The strain along [0001] under uniaxial stress at which MgO (P6_3/mmc) has a band gap of 5.37 eV (tolerance 0.01 eV) is determined from a series of G0W0@PBE calculations with ABINIT. The crystal structures were relaxed beforehand with PBE. Calculations are available only at 0, +0.75, +1.5 and +2.25 %.

Run 1: 0 %, result 5.45 eV.

Run 1 was placed at a boundary setting and returned a value above the target. All remaining candidates lie on one side of it. The next run, at +0.75 %, returned 5.41 eV.

A straight line through the last two results puts the target near +1.50 %. At +1.5 %, the nearest setting available, the value is 5.37 eV.

This is within the tolerance of the target, and the search ends.